This section searches 10 crystals of two elements for one with a band gap of 5.0 eV within 0.2 eV. Each candidate's band gap is calculated in turn with HSEsol, using VASP. Each structure had already been relaxed with PBE, and these calculations were performed on the resulting geometries.

For each candidate, the mean atomic mass is available in advance, as follows.

| candidate | structure | mean atomic mass (u) |
|---|---|---|
| GeSe2 | I-42d | 76.9 |
| VN | rock salt | 32.5 |
| HgF2 | fluorite | 79.5 |
| TiO2 | P6_222 | 26.6 |
| SiGe3 | P6_3mc | 61.5 |
| CdS | rock salt | 72.2 |
| TiO2 | P3_221 | 26.6 |
| Bi4Te3 | R-3m | 174.1 |
| HfO2 | Pca2_1 | 70.2 |
| SiO2 | I-4 | 20.0 |

For crystals of two elements, previous results indicate that the band gap is mostly smaller where the mean atomic mass is higher, and the search makes use of this.

First to be calculated is SiGe3, with a band gap of 0.7 eV. Since the result is below the target, TiO2 (P6_222) is chosen next for its lower mean atomic mass of 26.6 u. Its result is 4.9 eV. That matches the target of 5.0 eV to within tolerance, so this crystal is the one sought, found after two runs.